We want the strain along [0001] under uniaxial stress that brings the volume per atom of LaYO3 (P3m1) to 15.185 Å³, give or take 0.006 Å³. Calculations with PBE, run in GPAW, are used to find it. For reference, the available settings are -0.5, 0, +0.5 and +1 %, and no others.

A first calculation at 0 % comes out at 15.221 Å³.

Because stretching a crystal usually gives it more volume, and the current value is too high, −0.5 % is the setting to try next. It gives 15.182 Å³.

That is near enough to 15.185 Å³. Search finished after two runs.